## Shear strain between [1-100] and [0001] required for a given band gap of Se (P3_221)

For Se (P3_221), the shear strain between [1-100] and [0001] is varied until the band gap equals 0.36 eV within 0.01 eV. Each run uses PBE+D3(BJ) in GPAW 26.7.0. Runs are possible only at the following settings: 0, +2.25, +4.5 and +6.75 %.

The first run, at 0 %, gives 0.42 eV.

Because the starting setting lies at the edge of the range and its result is too high, the remaining settings all lie on one side. Of these, +4.5 % is run next and yields 0.36 eV. With this result inside the tolerance of the target, the search is complete.